Among 12 crystals of space group I4/mmm that contain oxygen, which reaches a density of 4.8 g/cm³ to within 0.2 g/cm³? VASP 6.6.1 calculations with r2SCAN, one candidate at a time, will tell.

The mean atomic mass of each candidate is already known:

\begin{tabular}{lr}
\hline
candidate & mean atomic mass (u) \\
\hline
RbCuO & 55.0 \\
Sr4Sb2O & 87.1 \\
AlO & 21.5 \\
Ba3SnO4 & 74.3 \\
Na2HgO2 & 55.7 \\
K2HgO2 & 62.2 \\
Pb4Bi2O & 180.4 \\
Ba2Ti2S5O & 54.7 \\
Ba2GaInO4F2 & 56.1 \\
Sb2SeO2 & 70.9 \\
Ti3Bi4O12 & 61.7 \\
Rb2HgO2 & 80.7 \\
\hline
\end{tabular}

Among crystals of space group I4/mmm that contain oxygen, a higher mean atomic mass has mostly gone with a higher density in earlier results, and the search uses this.

First run: AlO, giving 2.8 g/cm³. Below the target. Next is K2HgO2, whose mean atomic mass is higher at 62.2 u, with a result of 4.8 g/cm³. The crystal fits the target 4.8 g/cm³. The search is finished.